Searching films with (11-20) faces for a target electron affinity

Which of 13 films with (11-20) faces has an electron affinity of 3.4 eV, within 0.1 eV? Candidates were calculated one after another with PBE in the unnamed plane-wave code.

As a starting point, the following table gives the band gap of each candidate from earlier calculations.

| candidate | crystal structure | film | band gap (eV) |
|---|---|---|---|
| Ga3InSb2As2(11-20) | P3m1 | 10.7 Å | 0.6 |
| AlGaBAs3(11-20) | P3m1 | 3.8 Å | 1.6 |
| CuScO2(11-20) | P6_3/mmc | 6.5 Å | 2.3 |
| Ga5In10As11P4(11-20) | – | 11 Å, P at the surface | 0.7 |
| SnPbSe2(11-20) | R-3m | 13.0 Å | 0.7 |
| SiGe3(11-20) | R3m | 12.0 Å, H-capped | 0.8 |
| Mg2Hg2SeS3(11-20) | R3m | 4.2 Å | 2.4 |
| Zn3CdS4(11-20) | – | 8 Å, S at the surface | 2.3 |
| AlAgTe2(11-20) | R-3m | 4.1 Å | 2.2 |
| Ga5In10As11N4(11-20) | – | 11 Å, N at the surface | 0.2 |
| CdHgSeS(11-20) | P3m1 | 4.3 Å | 1.8 |
| NaHClF(11-20) | R3m | 8.1 Å | 4.9 |
| GaInSb2(11-20) | P3m1 | 6.8 Å | 0.6 |

For films with (11-20) faces, earlier results indicate that the electron affinity is mostly smaller where the band gap is larger. This served as a guide in the search.

1. The first candidate, Ga5In10As11N4(11-20), gives an electron affinity of 4.6 eV.
2. With the value above the target, we turned to CuScO2(11-20), whose band gap is larger at 2.3 eV, giving 2.2 eV.
3. Assuming a linear relation between the last two points, the target corresponds to a band gap of roughly 1.2 eV. Among the candidates left, SiGe3(11-20) is closest at 0.8 eV, and it yields 3.6 eV.
4. Next, AlGaBAs3(11-20) was chosen for its larger band gap of 1.6 eV, since the previous value was too high. It yields 3.9 eV.
5. Moving away from the target, the result of AlGaBAs3(11-20) shows that the band gap is not the only relevant factor. We continued with further candidates. Being too high, the value calls for a larger band gap. For AlAgTe2(11-20), with 2.2 eV, the result is 3.4 eV.

At 3.4 eV, AlAgTe2(11-20) satisfies the condition.